We want to find the biaxial strain in the (100) plane at which Sr2SnO4 (I4/mmm) has a minimum direct gap of 4.72 eV, give or take 0.04 eV. To find it, we run HSE06@PBE in GPAW 26.7.0. Just so it's clear, the relaxation of the structures was done earlier, with PBEsol. Runs exist for -2.4, -1.2, 0, +1.2 and +2.4 %. Those are the only settings we can pick from.

At 0 %, the first calculation comes out at 4.90 eV. The result is too high. To find out which direction helps, we make a second run at -1.2 %, which comes out at 5.08 eV. If we draw a straight line through the last two runs, it reaches the target at about +1.2 %. The nearest setting we can use is +1.2 %, and that gives 4.71 eV. That is within the tolerance, so the search ends here, after three runs.